The question was at which biaxial strain in the (0001) plane the density of CdHgAsI (R3m) would be 6.899 g/cm³, with a tolerance of 0.010 g/cm³. It was answered by runs with LDA in VASP. Only the settings -3, -2, -1 and 0 % were open to calculation.

The run at 0 % came first and gave 6.720 g/cm³. The value so far was too low. Since stretching a crystal usually lowers its density, the next run used −2 %, which gave 6.906 g/cm³. This was within the tolerance, and the search ended.